The aim is to find the pressure at which CoCuAg (Imm2) has a lattice parameter b of 3.565 Å, within 0.002 Å. Each run is an EAM calculation in LAMMPS. The search is limited to the settings 0, 1.5, 3 and 6 GPa, since runs are possible there and nowhere else.

The search starts at 0 GPa. The result is 3.580 Å. So far the result is too high. It is known that pressure usually shortens the lattice parameters. This points to 1.5 GPa as the next setting, which gives 3.564 Å. This is within the tolerance. The search is complete.